Which of 13 crystals with the rock-salt structure has a lattice parameter a of 4.17 Å, within 0.07 Å, is examined here with PBEsol in VASP, the lattice parameter a being calculated for one candidate at a time.

Each candidate's mean atomic mass, already known, is given in the table below.

| candidate | mean atomic mass (u) |
|---|---|
| MnO | 35 |
| TiH | 24 |
| PtRh | 149 |
| YCu | 76 |
| HfB | 95 |
| InP | 73 |
| CuO | 40 |
| ZrB | 51 |
| SnSe | 99 |
| PbSe | 143 |
| TiC | 30 |
| TiB | 29 |
| CoH | 30 |

In earlier results for crystals with the rock-salt structure, crystals with a higher mean atomic mass were mostly found to have a larger lattice parameter a, and this was taken into account in choosing the next candidate. The search is begun with YCu, giving 5.67 Å. This result is too high, so a crystal with a lower mean atomic mass is taken next: TiB, with a mean atomic mass of 29 u. It gives 4.49 Å. The result lies above the target. Accordingly, TiH, whose mean atomic mass of 24 u is lower, is calculated next and gives 4.14 Å. This crystal meets the target within the tolerance and is thus the one being looked for.